Effective electron mass across crystals that contain cadmium: a screening study

This search covers 11 crystals that contain cadmium, and the aim is an effective electron mass of 0.41 mₑ within 0.01 mₑ. Candidates are calculated one by one with revPBE+D3 in SIESTA.

Earlier calculations give the band gap of each candidate, as listed below.

| candidate | structure | band gap (eV) |
|---|---|---|
| Zn2CdTe3 | C222_1 | 1.213 |
| Mg2CdHgI8 | Pm | 2.109 |
| ZnBe2CdSe4 | Cm | 2.213 |
| ZnBe2CdTe2Se2 | Cm | 1.637 |
| CsRbCd2F6 | Fm-3m | 3.378 |
| Mg3Cd4HgSe8 | Pm | 1.210 |
| ZnCd2Hg2S5 | Imm2 | 0.808 |
| MgCdI4 | P2_1/m | 2.552 |
| Cd3HgTe3S | Ima2 | 0.548 |
| ZnBe2CdTe3Se | Cm | 1.929 |
| Mg6ZnCdS8 | Cmmm | 1.219 |

For crystals that contain cadmium, earlier results point to a link: a larger band gap usually comes with a larger effective electron mass. The search uses this as a guide.

First in line is Cd3HgTe3S, whose effective electron mass is 0.07 mₑ.

The value lies below the target, so the search turns to a larger band gap and takes MgCdI4, at 2.552 eV. This gives 0.34 mₑ.

The last two results, joined by a straight line, point to a band gap near 3.072 eV. Next is CsRbCd2F6, whose band gap of 3.378 eV is closest, and it gives 0.41 mₑ.

Its value matches the target of 0.41 mₑ within the tolerance, so the search ends here.